Search among films that contain sulfur for a specified electron affinity

From a set of 8 films that contain sulfur, a crystal with an electron affinity of 4.0 eV (tolerance 0.1 eV) is sought. The calculations are carried out with PBE in PySCF 2.15.1, for one candidate at a time. The crystal structures had been relaxed with PBEsol before these calculations were performed. The band gap of each candidate is known from earlier calculations and is listed below.

\begin{tabular}{lrrr}
\hline
candidate & crystal structure & film & band gap (eV) \\
\hline
Pb3TeSeS(100) & I4mm & 6.5 Å & 0.4 \\
CdHg2Te2S(010) & – & 14 Å, S at the surface & 0.3 \\
KLiZnS2(100) & I-4m2 & 3.9 Å & 2.7 \\
SnPbTeS(11-20) & R3m & 6.5 Å & 0.3 \\
TlBiS2(11-20) & R-3m & 8.2 Å & 1.4 \\
CaS(001) & rock salt & 5.6 Å & 2.7 \\
VGaS4(110) & Cmcm & 5.6 Å & 0.9 \\
CdS(11-20) & wurtzite & 8.3 Å & 2.0 \\
\hline
\end{tabular}

For films that contain sulfur, previous results show a tendency for the electron affinity to be smaller where the band gap is larger. This is used to guide the search.

The first candidate is TlBiS2(11-20), whose electron affinity comes out as 3.3 eV. This lies below the target. With its smaller band gap of 0.4 eV, Pb3TeSeS(100) is calculated next and gives 3.9 eV. With this result inside the tolerance, the crystal sought has been found after two runs.